Which of 14 crystals that contain indium has a mean nearest-neighbour distance of 2.4818 Å, within 0.0200 Å? The mean nearest-neighbour distance is calculated for one candidate at a time with r2SCAN in VASP. Known values of mean atomic mass for the candidates are listed in the following table.

| candidate | structure | mean atomic mass (u) |
|---|---|---|
| Sc2TiInO6 | R3 | 34.86 |
| InCuTeS | Cc | 84.51 |
| InAgTeSe | Cc | 107.32 |
| InTlB2O6 | R-3 | 43.68 |
| In2Sn2O7 | Fd-3m | 52.64 |
| AlGa2InP3N | Cm | 48.52 |
| Sc3InO | Pm-3m | 53.14 |
| Ga5InP6 | P3m1 | 54.11 |
| In7Sb3P4 | R3m | 92.35 |
| In2BAsP2 | P3m1 | 62.89 |
| AlInCu2S4 | P-3m1 | 49.64 |
| AlIn6As7 | Cm | 88.60 |
| ScAl2InN4 | P4/mmm | 33.72 |
| Al3Ga2In5Sb6As4 | Pm | 91.24 |

The selection is guided by a trend seen in earlier results for crystals that contain indium: those with a higher mean atomic mass tend to have a larger mean nearest-neighbour distance.

1. The first result, for Al3Ga2In5Sb6As4, is 2.6193 Å.
2. The last value being too high, InCuTeS follows, with a lower mean atomic mass of 84.51 u. It returns 2.4295 Å.
3. Drawing a straight line through the last two points gives a mean atomic mass of approximately 86.36 u. Among the candidates not yet calculated, AlIn6As7 (88.60 u) is nearest, and it gives 2.5892 Å.

Result: no crystal found. Judging by the results so far and the rule that guided the search, the mean atomic mass of the sought crystal is expected to lie between 84.51 u and 88.60 u. No untried candidate lies in this interval. The closest result was 2.4295 Å, for InCuTeS.